Selecting the strain along [0001] under uniaxial stress for a given transverse strain in TaWN2 (P3m1)

This section seeks the strain along [0001] under uniaxial stress for which TaWN2 (P3m1) attains a transverse strain of 0.5 %, allowing a deviation of 0.1 %. The transverse strain is calculated with PBE using VASP 6.6.1. Runs were possible at -2, -1, +1 and +2 % only, and the discussion below is confined to these settings.

The first calculation, at +1 %, gives -0.5 %. At -2 %, the calculation gives 1.0 %. This setting was selected because the preceding value was too low and because a crystal that is stretched in one direction usually shrinks across it.

A linear estimate based on the last two runs places the target near -1.0 %. The closest setting that can be used is -1 %, and there the result is 0.5 %. The deviation from the target is within the tolerance. The search is accordingly complete after three runs.

The runs described above are collected in the table below, in the order in which they were carried out.

```
strain (%)  transverse strain (%)
1                            -0.5
-2                            1.0
-1                            0.5
```